**Screening crystals of space group Pmm2 by minimum optical phonon frequency**

Which of 10 crystals of space group Pmm2 has a minimum optical phonon frequency of 72.16 cm⁻¹, within 3.00 cm⁻¹? The minimum optical phonon frequency is calculated with PET-OMat-S in UPET 0.3.1, one candidate at a time. The table below shows each candidate's bulk modulus, as found in earlier calculations.

| candidate | bulk modulus (GPa) |
|---|---|
| Ta3V3Sb2 | 161 |
| NiPdPtRu3 | 244 |
| Cr2TlBiO6 | 64 |
| ZrNbW2N4 | 331 |
| CoPtSi2 | 191 |
| AgPtW2 | 240 |
| Zr2PdPtSiGe | 136 |
| Ta3NbC4 | 272 |
| ZnSnAsP | 59 |
| Fe3NiPdPt | 97 |

Among crystals of space group Pmm2, a higher bulk modulus has mostly gone with a higher minimum optical phonon frequency in earlier results. That is used here to pick candidates.

The search opens with ZnSnAsP, and the result is 67.71 cm⁻¹.

Since the value falls short, we turn to Cr2TlBiO6, with a higher bulk modulus of 64 GPa. The result is 53.79 cm⁻¹.

The result for Cr2TlBiO6 moved away from the target, against the rule of thumb, so bulk modulus is not all that counts. The search goes on. Since the value falls short, we turn to Fe3NiPdPt, with a higher bulk modulus of 97 GPa. The result is 71.58 cm⁻¹.

This crystal meets the target, so the search is done.